Target: band gap of 5.011 eV, within 0.200 eV, among 16 crystals of space group F-43m. Method LAK, program VASP 6.6.1, one candidate per run.

Values of mean nearest-neighbour distance for the candidates are known from earlier calculations and are given in the following table.

| candidate | mean nearest-neighbour distance (Å) |
|---|---|
| SrLiZrNbO6 | 2.1753 |
| Li2AlAg | 2.7482 |
| LiLaHfTiO6 | 2.1345 |
| NbRuMo2 | 2.7747 |
| Li2GaRh | 2.6109 |
| KLaHfTiO6 | 2.1522 |
| NaLaHfTiO6 | 2.1387 |
| Li2AuSb | 2.8782 |
| BaNaRePbO6 | 2.1407 |
| Li2CuGe | 2.5823 |
| TiSiO4 | 1.6491 |
| SiCO4 | 1.4033 |
| KLaTiNbO6 | 2.1575 |
| Li2ZnGe | 2.6593 |
| TaPbSbO6 | 2.0707 |
| Cd4SiSnO8 | 1.9528 |

In earlier results for crystals of space group F-43m, the band gap is mostly smaller where the mean nearest-neighbour distance is larger. This was taken as a guide for the search among crystals of space group F-43m. The search begins with KLaHfTiO6, which gives 2.990 eV. This is too low, so a crystal with a smaller mean nearest-neighbour distance is taken next: TiSiO4, with 1.6491 Å. It gives 4.559 eV. From a straight line through the latest two points, a mean nearest-neighbour distance of about 1.5042 Å is expected. SiCO4 (1.4033 Å) is calculated next: 5.635 eV. Search closed without a match. From the results so far and the rule used to guide the search, the wanted crystal is expected to have a mean nearest-neighbour distance between 1.4033 Å and 1.6491 Å, but none of the untried candidates falls in that range. The closest result was obtained for TiSiO4, at 4.559 eV. Runs made: three runs.